### Finding the biaxial strain in the (0001) plane that gives GaAlN2 (P3m1) a chosen band gap

At what biaxial strain in the (0001) plane does the band gap of GaAlN2 (P3m1) reach 2.589 eV, within 0.050 eV? Calculations with PBE in CP2K answer this. The structures were relaxed beforehand with PBEsol. Runs are possible only at 0, +1.5, +3 and +4.5 %.

Start at 0 %. This gives 2.828 eV.

The value from the first run is too high. That run used an extreme setting, so every remaining setting lies on one side. We try +1.5 % next and get 2.749 eV.

A straight line through the last two results points to +4.5 %. The nearest setting we can use is +4.5 %. It gives 2.256 eV.

The linear estimate from the last two runs is about +2.5 %. We take +3 %, the nearest available, and obtain 2.502 eV.

+1.5 % and +3 % are neighbours, and the target of 2.589 eV falls between their results. Neither is close enough. The better of the two is +3 %, at 2.502 eV. Between them, a straight line crosses 2.589 eV at about +2.5 %.